# Finding the biaxial strain in the (100) plane at which Ga2AsP (P-4m2) reaches a target minimum direct gap

Which biaxial strain in the (100) plane gives Ga2AsP (P-4m2) a minimum direct gap of 0.661 eV? We accept results within 0.010 eV. The calculations use GPAW 26.7.0 with PBE. We can only run the calculation at -0.5, 0, +0.5 and +1 %. No other settings are available.

The first setting is 0 %. It gives 0.748 eV. We are above the target. To find the direction, we also run at +0.5 %. This gives 0.655 eV. This meets the target. The search is over after two runs.